# Selecting from crystals of four elements by minimum direct gap

The goal is a minimum direct gap of 3.13 eV, within 0.20 eV. We test 12 crystals of four elements one by one, using HSE06 in VASP 6.6.1. The structures come from an earlier relaxation with LDA. The table lists the mean atomic mass of each candidate, which is already known.

```
candidate	structure	mean atomic mass (u)
ScAl2InAs4	P3m1	64
Ge2SnTe2Se	P3m1	100
NbAlPb2O6	Pmm2	63
Sc2TiZnO6	R3	30
Bi3SbTe5Se	Cm	147
Ga2InSb2As	I-4m2	95
ScAlGa2Se6	R3	69
CaTi2PbO6	I-42m	44
Li5AlTeN2	P4/mmm	24
ScCdS2Cl	P2/m	51
Cs2NaAlF6	Fm-3m	43
AlGa4As3P2	R3m	59
```

In earlier results for crystals of four elements, a smaller minimum direct gap mostly comes with a higher mean atomic mass. Candidates are chosen with this in mind. First, Cs2NaAlF6: the minimum direct gap is 9.84 eV. Since the value is too high, we try Ge2SnTe2Se. Its mean atomic mass of 100 u is higher. The result is 0.47 eV. Linear estimate: a mean atomic mass of about 84 u. Nearest remaining candidate: Ga2InSb2As, at 95 u. Result: 0.68 eV. Since this is too low, a crystal with a lower mean atomic mass is taken next: NbAlPb2O6, with a mean atomic mass of 63 u, which gives 2.29 eV. A linear estimate from the last two results points to a mean atomic mass near 46 u. The closest remaining candidate is CaTi2PbO6 (44 u). Its result is 3.15 eV. The result is close enough to 3.13 eV, so this is the crystal looked for.